To find the biaxial strain in the (001) plane for which the in-plane stress of K2S3 (Cmc2_1) equals -0.7 GPa within 0.1 GPa, we run a series of PBEsol calculations in the unnamed code. We can run calculations at -3, -1.5, +1.5 and +3 %, and at no other settings.

A first calculation at +3 % yields 1.1 GPa. It is well established that more stretching needs more tensile stress. With the current value too high, the sensible next choice is +1.5 %, and it yields 0.6 GPa.

From a linear estimate based on the last two runs, the target lies at about -2.4 %. Running at -3 %, the nearest available setting, yields -1.3 GPa. A straight line through the last two runs reaches the target at about -1.6 %. The nearest available setting is -1.5 %, which gives -0.6 GPa. That is within the tolerance, so the search stops here.